## Search among crystals that contain zinc for a target effective electron mass

Sought: one of 9 crystals that contain zinc with an effective electron mass of 0.15 mₑ, within 0.01 mₑ. Candidates are calculated one at a time with PBE in GPAW.

For each candidate, the minimum direct gap from earlier calculations is:

```
candidate          minimum direct gap (eV)
Zn2Al3InO8 (Cm)                       2.12
Zn3TeSe2 (Imm2)                       0.93
ZnS (wurtzite)                        2.08
ZnCdGe2O6 (R3)                        1.78
MgZnSe2 (P-4m2)                       1.74
Zn6TeCN2 (Pmn2_1)                     0.62
MgZnIn4O8 (F-43m)                     1.53
Ca2ZnN2 (I4/mmm)                      0.99
MgZnSi2O6 (R3)                        4.45
```

Earlier results for crystals that contain zinc show that a larger minimum direct gap mostly goes with a larger effective electron mass. This guides the choice of candidates.

The first candidate is Zn2Al3InO8, with an effective electron mass of 0.28 mₑ. This is too high, so the next candidate has a smaller minimum direct gap: MgZnSe2, with 1.74 eV. It gives 0.14 mₑ. That is close enough to the target, and this crystal is the one looked for.